We look for the biaxial strain in the (0001) plane at which WS2 (P6_3/mmc) has a density of 7.297 g/cm³, within 0.030 g/cm³, using optB88-vdW calculations in SIESTA 5.4.2. Calculations are available only at the following settings: -1.5, 0, +1.5 and +3 %.

At 0 %, the result is 7.458 g/cm³.

So far the result is too high. It is known that stretching a crystal usually lowers its density. The search therefore continues with +3 % and obtains 7.127 g/cm³.

From the last two runs, a linear estimate gives about +1.5 %. The closest available setting, +1.5 %, yields 7.293 g/cm³.

The search is complete, since the result now meets the target of 7.297 g/cm³ within the tolerance. It used three runs.